**Controlling the mean nearest-neighbour distance of Si (diamond) with the strain along [111] under uniaxial stress**

The question is at which strain along [111] under uniaxial stress the mean nearest-neighbour distance of Si (diamond) reaches 2.3610 Å, within 0.0030 Å. I answered it with PET-OMat-S calculations in UPET 0.3.1. Only -1, 0, +1 and +2 % are available as settings for the runs.

At 0 %, the first calculation gives 2.3670 Å.

So far the value is too high. The next setting follows from the fact that stretching a crystal usually moves its atoms apart, which points to −1 %. Its result is 2.3532 Å.

The search ends without a match. The results for −1 % and 0 %, which are adjacent settings, bracket 2.3610 Å, yet both miss the tolerance. Best is 0 % with 2.3670 Å, and interpolating linearly gives about −0.4 %.